Screening crystals of space group Ima2 that contain phosphorus for a specified volume per atom

The aim here is to identify, among 10 crystals of space group Ima2 that contain phosphorus, a crystal whose volume per atom equals 24.7 Å³ within 0.6 Å³. Candidates are calculated one after another with MACE-MPA-0 in MACE. Each candidate is listed below with its mean atomic mass, which does not need to be calculated.

```
candidate  mean atomic mass (u)
Cs2SiAsP                  79.96
Ga2AsP                    61.34
Al2PN                     24.74
GaInAsP                   72.61
Ga4AsP2N                  53.72
GaTlAsP                   95.00
In2AsP                    83.88
Al2SbP                    51.67
GaAlP2                    39.66
K2MnPI                    58.20
```

The choice is guided by a trend in earlier results for crystals of space group Ima2 that contain phosphorus: those with a higher mean atomic mass mostly show a larger volume per atom.

In2AsP is calculated first and gives 28.1 Å³. To lower the result, the search moves to a lower mean atomic mass, selecting GaInAsP (72.61 u). The value obtained is 25.2 Å³. This crystal is therefore the one sought, and the search ends.